I looked for the biaxial strain in the (001) plane at which the minimum direct gap of CdCuAgSiTe4 (I-4) reaches 1.24 eV, within 0.01 eV, by calculating it with mTASK in VASP 6.6.1. The structures used here are those obtained from an earlier relaxation with HSE06. Only -0.8, 0, +0.8 and +1.6 % can be used as settings.

At -0.8 %, the first calculation yields 1.29 eV. First run: an extreme setting, and the value is too high. There is nothing further out in that direction, so the search moves the other way. 0 % gives 1.24 eV. This is within the tolerance of the target, so I stopped the search here.